We looked for a crystal among 9 crystals that contain sulfur whose minimum direct gap is 1.6 eV, within 0.1 eV, calculating one candidate at a time using G0W0@PBE in ABINIT 10.8.3. The crystal structures were relaxed beforehand with r2SCAN, a different method from the one used for the values here.

The mean atomic mass of every candidate is already known and is listed below.

| candidate | structure | mean atomic mass (u) |
|---|---|---|
| ZrS2 | P4_2/nmc | 52 |
| MgCdSeS | Pmm2 | 62 |
| MgS | rock salt | 28 |
| SrS | rock salt | 60 |
| Au2S | Pn-3m | 142 |
| CaS | rock salt | 36 |
| Ca2SeS | P-4m2 | 48 |
| GaCuSeS | Pmm2 | 61 |
| NaAuH2S2 | Pm | 48 |

The choice is guided by earlier results for crystals that contain sulfur. In these, crystals with a higher mean atomic mass mostly have a smaller minimum direct gap. Starting with NaAuH2S2, the calculated minimum direct gap is 2.2 eV. Too high, so we looked for a higher mean atomic mass. The choice is GaCuSeS, whose mean atomic mass is 61 u, and the result is 0.4 eV. A straight line through the last two results puts the target at a mean atomic mass of about 52 u. Of the crystals left, ZrS2 comes nearest (52 u), and it gives 1.6 eV. That matches the target of 1.6 eV, and the search ends with this crystal.